This entry follows a search among 9 bismuth-doped crystals for a substitution energy of 6.8 eV, to within 0.2 eV. Each candidate was calculated in turn with PBEsol in VASP. The table lists the distance to the site's neighbours of the candidates, as obtained in earlier calculations.

```
candidate	crystal structure	defect	mean distance to neighbours (Å)
Pb2TeS	P4/mmm	Bi-doped, cell of 32 atoms	3.0986
Hf2Nb2CN3	Pm	Bi-doped, cell of 32 atoms	2.3741
Zn2Cd3Se2S3	Cm	Bi-doped, cell of 30 atoms	2.6959
ZrTiO4	P2/c	Bi-doped, cell of 24 atoms	2.3336
SiGe2Pb	P-4m2	Bi-doped, cell of 32 atoms	2.7880
Si3N4	I-43d	Bi-doped, cell of 28 atoms	2.1652
InSb3Te6	–	Bi-doped, sheet, cell of 20 atoms	2.9895
SnSiO4	Cmmm	Bi-doped, cell of 24 atoms	2.1742
Mg2SiSnN4	I-4	Bi-doped, cell of 32 atoms	2.3664
```

Among bismuth-doped crystals, a larger distance to the site's neighbours has mostly gone with a lower substitution energy in earlier results, and the search uses this.

1. The first candidate is Bi-doped SnSiO4, whose substitution energy comes out at 3.4 eV.
2. Below the target, so the search turns to a smaller distance to the site's neighbours. For Bi-doped Si3N4, with a distance to the site's neighbours of 2.1652 Å, the result is 6.9 eV.

So this is the crystal we were after, and no further candidates need checking.